# Finding a crystal among crystals that contain cadmium that has the wanted bulk modulus

Question: which of 9 crystals that contain cadmium reaches a bulk modulus of 37 GPa, to within 3 GPa? Candidates are run one after another with MACE-MPA-0 in MACE. The formation energy of every candidate is already known from earlier calculations:

```
candidate        structure  formation energy (eV/atom)
Cs2Cd2I5Br          I4/mmm                      -1.146
Cd3Ni2AgPtSn3           Pm                      -0.132
CdS            zinc blende                      -0.646
MnCdTe2               R-3m                      -0.226
ZnCdSn2O6               Cm                      -1.605
Zn5Cd2O7               R3m                      -1.411
ScInCdO4              Imma                      -2.274
MgZn4Cd3O8              Pm                      -1.529
ZnCdHgTe3             Imm2                      -0.382
```

For crystals that contain cadmium, earlier results point to a rule: a higher formation energy usually means a lower bulk modulus. That guides the choice of candidates.

We start with ZnCdSn2O6, which gives 100 GPa.

Too high. We move to a higher formation energy and try ZnCdHgTe3 (-0.382 eV/atom), which gives 38 GPa.

This crystal is the one we were after, and the search ends.